Here we search for one setting. What strain along [1-100] under uniaxial stress brings the transverse strain of InAs (wurtzite) to -0.559 %? We accept any result within 0.050 %. The runs use VASP with PBE. The answer must come from the settings we can actually run. Those are -2, -1, +1 and +2 %, and only those.

Our starting point is +1 %. There the value is -0.273 %.

So far the value is too high. Since a crystal that is stretched in one direction usually shrinks across it, the search moves to +2 %. That run gives -0.526 %.

This is close enough to the target of -0.559 %. We stop here.